This section searches 11 crystals that contain indium for one with a Debye temperature of 311.6 K to within 8.0 K, calculating the Debye temperature of each candidate in turn with MACE-MPA-0 in MACE.

The volume per atom of each candidate, known from earlier calculations, is listed below.

```
candidate     structure  volume per atom (Å³)
Nb6InCd            Pm-3                 18.76
Al3Ga2InP6         P31m                 21.76
Ga2InSbAs2        I-4m2                 27.83
ScInFeS4           Imma                 21.28
AlGa2InO6         P-3m1                 11.02
La2ScInO6            R3                 14.27
LaIn2BO6            R32                 13.15
In2CdGeP4         I-42m                 24.89
Ga3In2N5            R3m                 13.39
La2LuInO6            R3                 15.54
Na10In2Se3S5         P1                 25.37
```

Trend for crystals that contain indium from earlier results: larger volume per atom, mostly lower Debye temperature. The search follows this trend.

First, La2ScInO6 is calculated, giving 403.8 K. Since the result exceeds the target, the search turns to Nb6InCd, whose volume per atom is larger, at 18.76 Å³. Its result is 312.9 K. This crystal satisfies the tolerance for the target value 311.6 K, which ends the search after two runs.